Tuning the in-plane stress of TiRu6Mo (P-6m2) by biaxial strain in the (11-20) plane

This page records a search for the biaxial strain in the (11-20) plane that brings the in-plane stress of TiRu6Mo (P-6m2) to -7.4 GPa (tolerance 0.8 GPa), using PBEsol as implemented in VASP. The setting may take the values -1.6, -0.8, +0.8 and +1.6 % and no others.

The first run, at -0.8 %, gives -3.9 GPa.

So far the value is too high. It is known that more stretching needs more tensile stress. The search therefore continues with -1.6 %, and the result is -7.8 GPa. This agrees with the target of -7.4 GPa within the tolerance, and the search ends after two runs.